## A crystal with a target bulk modulus among crystals of space group P-4m2

The question is which of 11 crystals of space group P-4m2 has a bulk modulus within 6.00 GPa of 60.13 GPa. Calculations with PET-OMAD-S in UPET are made for one candidate after another.

For each candidate, the mean nearest-neighbour distance is available from earlier calculations. The table that follows gives these values.

```
candidate	mean nearest-neighbour distance (Å)
AlGa2InP4	2.388
SiGe2C	2.139
ZrTiNi2Sn2	2.579
Ga3InP4	2.385
SiC3	1.685
CdHgS2	2.528
Ga3InSb4	2.673
Si3Sn	2.430
Ga3InAs4	2.482
VSi5C6	1.893
Ti2Pt2SiGe	2.537
```

Within crystals of space group P-4m2, earlier results show a trend. Those whose mean nearest-neighbour distance is larger mostly have a bulk modulus that is lower. This trend guides which candidate is taken next.

AlGa2InP4 is calculated first. The result is 75.24 GPa. Since the result is too high, Si3Sn is chosen next for its larger mean nearest-neighbour distance of 2.430 Å. It yields 71.18 GPa. The result is above the target. The next candidate, CdHgS2, has a larger mean nearest-neighbour distance of 2.528 Å and gives 59.33 GPa. The target was 60.13 GPa, and this result lies within the tolerance. This crystal is therefore the one that was sought.